Among 10 point defects in crystals that contain aluminium, a crystal with a maximum gap near the Fermi level of 1.241 eV, within 0.060 eV, is sought. The candidates are calculated individually with PBEsol in VASP 6.6.1. For each candidate, the distance to the site's neighbours has already been calculated. These values are as follows.

```
candidate    crystal structure                                           defect  mean distance to neighbours (Å)
AlInO3                     R32                       Ge-doped, cell of 40 atoms                           1.9753
GaAlP2                  Pmn2_1  25% Cd, +1.5% biaxial strain in the (001) plane                           2.5057
ScZnAlO4                   R3m                       Sn-doped, cell of 28 atoms                           2.0839
Al2SbAs                  P-4m2                       Cd-doped, cell of 32 atoms                           2.6804
Al2GaP3                   P3m1                       Si-doped, cell of 24 atoms                           2.2889
AlP                   wurtzite                       Se-doped, cell of 36 atoms                           2.5158
Al2In3As3P2                 Cm                                          16.7% S                           2.5177
Al5Ga3N8                  P3m1                                         11.1% Pb                           2.2462
Al3SbAs2                  Imm2                       Te-doped, cell of 30 atoms                           2.7273
Al5GaN6                   P3m1                                           20% Si                           1.8530
```

Among point defects in crystals that contain aluminium, a larger distance to the site's neighbours has in earlier results mostly gone together with a smaller maximum gap near the Fermi level. The search makes use of this tendency. The first candidate is Al5GaN6 with 20% Si, with a maximum gap near the Fermi level of 2.713 eV. The last value being too high, GaAlP2 with 25% Cd follows, with a larger distance to the site's neighbours of 2.5057 Å. It returns 1.250 eV. Since the value is sufficiently close to the target of 1.241 eV, this is the crystal that was being looked for. The search required two runs.